# Finding a crystal with a chosen density of states near the Fermi level among crystals that contain ruthenium

Which of 8 crystals that contain ruthenium has a density of states near the Fermi level of 0.489 states/eV per atom, within 0.030 states/eV per atom? I calculate the density of states near the Fermi level candidate by candidate with LDA (VWN) in FLEUR. For the structures, I used those obtained earlier by relaxation with r2SCAN. I use the known mean atomic mass of each candidate, given in this table:

```
candidate,structure,mean atomic mass (u)
Al3Ru,R-3m,45.5
Ru3Si2,P-6m2,71.9
TaAlRhRu,P4mm,103.0
Al2Ru,antifluorite,51.7
TaNb4Ru5,P2/m,105.8
PdRuGe,P4/nmm,93.4
LaRu2,P6/mmm,113.7
AlRuBi2O6,R-3,64.2
```

Guide for the search: among crystals that contain ruthenium, earlier results show that a higher mean atomic mass mostly comes with a higher density of states near the Fermi level.

I start with TaNb4Ru5. Its density of states near the Fermi level comes out as 0.687 states/eV per atom.

Since the result exceeds the target, I choose PdRuGe, with a lower mean atomic mass of 93.4 u. It yields 1.296 states/eV per atom.

The result for PdRuGe went against the expected direction, so the mean atomic mass is not all that matters. I carry on with the search. With the result above the target, I go to a lower mean atomic mass and calculate Al3Ru (45.5 u). It gives 0.468 states/eV per atom.

This crystal is the one I was looking for, so the search ends here.